### Search over biaxial strain in the (100) plane for the target density of HfWO5 (Pm)

Target: a density of 7.519 g/cm³ for HfWO5 (Pm), tolerance 0.020 g/cm³. Variable: biaxial strain in the (100) plane. Calculations: SevenNet-0 in SevenNet 0.13.0. The set of permitted settings is -1.5, -0.75, 0, +0.75 and +1.5 %. Runs outside this set are not possible.

The search starts at +1.5 %, which gives 7.171 g/cm³.

Stretching a crystal usually lowers its density. With the value too low, this points to +0.75 % as the next setting. Result: 7.243 g/cm³.

Drawing a straight line through the last two points puts the target near -2.12 %. The run at -1.5 %, the closest available setting, gives 7.514 g/cm³.

The result meets the target of 7.519 g/cm³ within tolerance. The search ends after three runs.